# Finding the pressure that gives Fe3Co2Cu7 (P-4m2) a chosen maximum atomic spin moment

The aim is to find the pressure at which Fe3Co2Cu7 (P-4m2) has a maximum atomic spin moment of 2.55 μB, to within 0.01 μB. Each trial setting is calculated with RPBE using VASP. The atomic positions and cell shapes had already been relaxed with PBEsol, not with the method used for these calculations. Runs are available at 0, 4, 8 and 16 GPa and at no other settings.

The first run, at 0 GPa, gives 2.67 μB. With the first run at a limit of the range and its value too high, the remaining choices all lie on one side. The run at 8 GPa yields 2.61 μB. At 16 GPa, the available setting closest to the linear estimate of 16.0 GPa from the last two runs, the result is 2.55 μB. With this result inside the tolerance, we stop after three runs.